The search here runs through 8 crystals of four elements, looking for an effective hole mass of 1.2 mₑ within 0.1 mₑ. Each candidate is calculated in turn with SCAN, using VASP. Structural relaxation was done beforehand, with r2SCAN+D3(BJ).

The table below lists the minimum direct gap of each candidate, taken from earlier calculations.

| candidate | structure | minimum direct gap (eV) |
|---|---|---|
| ZnCdBr2Cl2 | Cm | 3.907 |
| WMoSe2S2 | Cm | 1.610 |
| W2Mo2TeSe7 | Pm | 1.221 |
| ZrHfTi2S8 | P2/m | 0.559 |
| Ga2In2Se3S | P3m1 | 0.966 |
| GeSnSe3S | Pm | 0.515 |
| BiSb3Te2Se4 | Pm | 0.532 |
| AlB3PN3 | Pmm2 | 1.932 |

For crystals of four elements, earlier calculations suggest that the effective hole mass is mostly larger when the minimum direct gap is larger. The choice of candidates follows that trend.

The search starts with BiSb3Te2Se4, which gives 0.3 mₑ. Below the target, then. Next in line is ZnCdBr2Cl2, chosen for its larger minimum direct gap of 3.907 eV, and it gives 1.1 mₑ. That matches the target of 1.2 mₑ, so this crystal is the one sought.